Aim: to find which of 10 crystals that contain manganese has a mean nearest-neighbour distance of 2.7942 Å, within 0.0500 Å. The mean nearest-neighbour distance is calculated with PBE in the unnamed plane-wave code, one candidate at a time.

The candidates with their known mean atomic mass are as follows.

```
candidate           mean atomic mass (u)
MnGaInO4 (R3m)                      43.4
Mn2Pd (P-3m1)                       72.1
MnPd2Sb (Pm-3m)                     97.4
VMnB2O6 (R-3)                       22.3
MnCO3 (R-3c)                        23.0
MgMnF4 (P4/mmm)                     25.9
Ba2HfMnO6 (P4/mmm)                  60.4
MnSn2 (I4/mcm)                      97.5
MnFe4Pd11 (Cm)                      90.6
MnCo3 (Cmmm)                        57.9
```

Among crystals that contain manganese, earlier calculations indicate that a higher mean atomic mass usually goes with a larger mean nearest-neighbour distance, and the search is guided accordingly.

The calculation of MnCO3, as first candidate, yields 1.4785 Å. Too low. Moving to a higher mean atomic mass, the search takes MnSn2, whose mean atomic mass is 97.5 u, and obtains 2.7863 Å. This crystal is therefore the one sought, and no further candidates are examined.